At which biaxial strain in the (11-20) plane does the volume per atom of Mg2SeS (R-3m) reach 19.4 Å³? A deviation of 0.1 Å³ is allowed. The runs use PBEsol in the unnamed plane-wave code. The settings at which a calculation may be performed are restricted to -2.4, -1.2, 0, +1.2 and +2.4 %.

The search begins at +1.2 %. There the value is 19.1 Å³. So far the result was too low. It is known that stretching a crystal usually gives it more volume. That pointed to +2.4 % as the next setting. The run gave 19.5 Å³. The value is close enough to the target. No further runs are needed. The runs can be interpolated. They place the exact value of 19.4 Å³ near +2.10 %.